The target is a density of states near the Fermi level of 0.66 states/eV per atom, within 0.03 states/eV per atom, among 15 crystals that contain sulfur. The density of states near the Fermi level is obtained for one candidate at a time from LDA calculations in Quantum ESPRESSO. All values refer to crystal structures that had been relaxed with r2SCAN in an earlier step.

The following table gives the mean atomic mass of every candidate, which is known in advance.

| candidate | structure | mean atomic mass (u) |
|---|---|---|
| Cu2TeS | P3m1 | 71.7 |
| Ni3S2 | R32 | 48.0 |
| KS | NiAs type | 35.6 |
| In2GeS4 | I-4m2 | 61.5 |
| Na4ReSN2 | P4/mmm | 42.3 |
| Cu3S2 | P4mm | 51.0 |
| Cd4PbSe2S3 | I4mm | 91.1 |
| BaAu2S2 | I4/mmm | 119.1 |
| WCS | C2/m | 76.0 |
| ScS | rock salt | 38.5 |
| ZrMoS4 | Cmmm | 52.6 |
| GeSb2S4 | R-3m | 63.5 |
| Cs4Ge3S3 | Fmm2 | 84.6 |
| Fe2S3 | R-3c | 41.6 |
| YTi2S4I | P4/mmm | 55.0 |

In earlier results for crystals that contain sulfur, the mean atomic mass and the density of states near the Fermi level mostly move in opposite directions: a higher mean atomic mass goes with a lower density of states near the Fermi level. This is used to select candidates. A first calculation for KS yields 1.17 states/eV per atom. As the value exceeds the target, the next candidate is chosen with a higher mean atomic mass. This is WCS (76.0 u), which yields 0.42 states/eV per atom. A straight line through the last two results puts the target at a mean atomic mass of about 63.1 u. Of those left, GeSb2S4 comes nearest (63.5 u), and it gives 0.41 states/eV per atom. The result for GeSb2S4 does not follow the rule of thumb, as it moved away from the target. The mean atomic mass is therefore not all that matters, and the search is continued. As the value falls short of the target, the next candidate is chosen with a lower mean atomic mass. This is Fe2S3 (41.6 u), which yields 0.65 states/eV per atom. The search is complete, since this crystal meets the target, 0.66 states/eV per atom.